A worked example: the density of SnPb2S3 (Immm) as a function of the biaxial strain in the (001) plane

The task: find the biaxial strain in the (001) plane at which SnPb2S3 (Immm) has a density of 6.337 g/cm³, give or take 0.020 g/cm³. Calculations with PET-MAD-S 1.6, run in UPET 0.3.1, will answer it. Keep in mind that runs can only be done at the following settings: 0, +1.5, +3 and +4.5 %.

Our first try is at 0 %, and it gives 6.666 g/cm³. So far the value is too high. Since stretching a crystal usually lowers its density, the next setting should lie on the side this points to, so we try +3 %. It gives 6.443 g/cm³. A straight line through the last two runs reaches the target at about +4.4 %. The nearest available setting is +4.5 %, which gives 6.333 g/cm³. Here the result matches the target of 6.337 g/cm³ within the tolerance, and the search ends.